### Target elastic constant C12 within crystals of three elements

Target: an elastic constant C12 of 111.97 GPa, within 5.00 GPa, among 11 crystals of three elements. Candidates are run one by one with r2SCAN in the unnamed code.

Known volume per atom of the candidates, from earlier calculations, is listed below.

```
candidate	structure	volume per atom (Å³)
GaNi5P	P4/mmm	11.3
Zn3Te2Se	P3m1	26.6
KCdF3	cubic perovskite	16.9
NaMgBi	P4/nmm	28.9
Hf3InN4	Pm-3m	12.0
YAlN2	P-6m2	14.0
ZnAl2O4	spinel	9.4
Ta2NbP3	P-3m1	16.1
TiAlMo2	P4/mmm	15.7
SiSn3C4	P-43m	14.4
AgIr2W	P4/mmm	15.4
```

The choice is guided by earlier results for crystals of three elements: where the volume per atom is larger, the elastic constant C12 is mostly lower.

For Zn3Te2Se, the first candidate, the result is 35.69 GPa. Too low, so next is Ta2NbP3, with its smaller volume per atom (16.1 Å³). It comes out at 109.02 GPa. This crystal is the one looked for, found after two runs.